**Pressure needed for a chosen band gap in LaLuMgO4 (I4mm)**

This entry tracks a search for the pressure that brings the band gap of LaLuMgO4 (I4mm) to 2.70 eV, within 0.01 eV, using PBEsol calculations in VASP. Bear in mind that we can only look at 0, 3, 6, 9 and 12 GPa, since those are the settings for which runs can be done here.

The first run, at 6 GPa, gives 2.77 eV. That is too high, and one run alone does not show which way to move, so a second run was made at 3 GPa. It gives 2.80 eV. A straight line through the last two runs reaches the target at about 13.0 GPa. The nearest available setting is 12 GPa, which gives 2.71 eV. That meets the target within the tolerance, which ends the search after three runs.